**Density of CdS (zinc blende) as a function of biaxial strain in the (111) plane**

The target is a density of 4.97 g/cm³ for CdS (zinc blende), with a tolerance of 0.01 g/cm³. The setting varied is biaxial strain in the (111) plane, and each point is calculated with LDA in CP2K. Runs are restricted to -1, 0, +1 and +2 %, with no intermediate settings possible.

Starting from 0 % gives 4.91 g/cm³. The value so far is too low. Since stretching a crystal usually lowers its density, the next run uses -1 %, which gives 4.97 g/cm³. This is within the tolerance, so the search ends after two runs.